Which of 9 crystals that contain carbon reaches an elastic constant C11 of 323.2 GPa, within 6.0 GPa? We compute candidates one by one using PBE in GPAW 26.7.0.

The table lists the formation energy of every candidate, taken from earlier calculations.

| candidate | structure | formation energy (eV/atom) |
|---|---|---|
| Ta2SeC | P-6m2 | -0.4220 |
| TaC | zinc blende | -0.1209 |
| HfTa2C3 | P-3m1 | -0.7946 |
| ZrAlC2 | P4/mmm | -0.0248 |
| Si3PbC4 | P3m1 | 0.3678 |
| Si3SnC4 | P-43m | 0.0945 |
| Hf2TiC3 | P-3m1 | -0.9118 |
| Mn3AlC | Pm-3m | -0.2061 |
| VGaC2 | P6_3mc | 0.4152 |

For crystals that contain carbon, earlier results link a higher formation energy to a lower elastic constant C11 in most cases. That guides which candidate comes next. We start with Hf2TiC3 and get 480.1 GPa. Above target, so a higher formation energy is next: TaC (-0.1209 eV/atom) gives 321.8 GPa. That settles it. This crystal is the one sought, found after two runs.